# Finding the biaxial strain in the (001) plane that gives In2AsP (P-4m2) a chosen minimum direct gap

The aim is to find the biaxial strain in the (001) plane that brings the minimum direct gap of In2AsP (P-4m2) to 0.466 eV within 0.002 eV. We calculate this with SCAN in VASP. We use crystal structures that were previously relaxed with PBEsol. We compute this quantity only at -0.5, 0, +0.5 and +1 %.

The search begins at +1 %, which yields 0.369 eV. Because the first run sits at an extreme setting and its value falls short of the target, every remaining candidate lies on one side. The next run uses +0.5 % and yields 0.428 eV. Drawing a straight line through the two latest results places the target at about +0.18 %. At the nearest setting, 0 %, we find 0.467 eV. With this value inside the tolerance around the target of 0.466 eV, the search concludes.